The task is to find the biaxial strain in its plane at which the film height of WMoSe2S2 (single layer) reaches 3.404 Å, within 0.004 Å. Calculations with PET-OMAD-S in UPET answer this. Calculations are available only at 0, +0.8, +1.6 and +3.2 %.

The first run is at 0 %. It gives 3.445 Å.

The first run used an extreme setting. Its value was too high. Only settings on one side remain. The next run uses +0.8 %. It gives 3.424 Å.

The last two runs define a straight line. It meets the target at about +1.56 %. The next run is at +1.6 %, the nearest available setting, and gives 3.402 Å.

The target of 3.404 Å is reached within the tolerance. The search ends after three runs.